# Searching crystals of space group P4/mmm that contain oxygen for a target maximum zone-centre phonon frequency without LO shift

We now ask which of 8 crystals of space group P4/mmm that contain oxygen has a maximum zone-centre phonon frequency without LO shift of 472 cm⁻¹, within 20 cm⁻¹, calculating the maximum zone-centre phonon frequency without LO shift for one candidate at a time with SevenNet-l3i5 in SevenNet. The following table summarises the bulk modulus for all candidates, as obtained in earlier calculations.

| candidate | bulk modulus (GPa) |
|---|---|
| BaTaAsO2 | 132.6 |
| Sr2CaRu3O9 | 151.9 |
| Ba2TaCoO6 | 116.0 |
| LiLaRu2O6 | 168.0 |
| CrW3O12 | 158.9 |
| NaLaSi2O6 | 171.9 |
| SrHf2PbO6 | 164.5 |
| NaAgO | 52.8 |

Our choice is guided by earlier results for crystals of space group P4/mmm that contain oxygen, in which a higher bulk modulus mostly went along with a higher maximum zone-centre phonon frequency without LO shift.

1. For the first candidate, Ba2TaCoO6, the maximum zone-centre phonon frequency without LO shift comes to 646 cm⁻¹.
2. This is too high, so a crystal with a lower bulk modulus is chosen next: NaAgO, with a bulk modulus of 52.8 GPa. It gives 485 cm⁻¹.

With this result inside the tolerance, we have found the crystal we were looking for.